This part looks for the pressure that gives Ta3Ni2Si (Fd-3m) a density of 13.65 g/cm³, within 0.03 g/cm³. All runs use PBEsol in VASP 6.6.1. The workflow supports runs at 0, 2.5, 5, 7.5 and 10 GPa and at no other settings.

The first run, at 0 GPa, gives 13.49 g/cm³. With the value too low at this point, the physics helps: pressure raises the density. Following that, the next setting is 2.5 GPa, which gave 13.64 g/cm³. That is inside the tolerance for a target of 13.65 g/cm³, so we stop after two runs.